# A search over the pressure for a wanted mean nearest-neighbour distance of Ba2ZrTiO6 (Fm-3m)

For Ba2ZrTiO6 (Fm-3m), the pressure is to be found at which the mean nearest-neighbour distance comes to 2.154 Å ± 0.004 Å. Each setting is calculated with PBE in Quantum ESPRESSO. We can perform runs at 0, 5, 10 and 20 GPa, but at no other settings.

At 0 GPa, the starting point, the calculation gives 2.199 Å. So far the result is too high. It is known that pressure usually brings the atoms closer together. The search therefore continues with 5 GPa, and the calculation returns 2.177 Å. A linear estimate from the last two points puts the target near 10.2 GPa, so the run is made at 10 GPa, the closest setting available, and gives 2.157 Å. This value satisfies the tolerance, so the protocol stops at this point.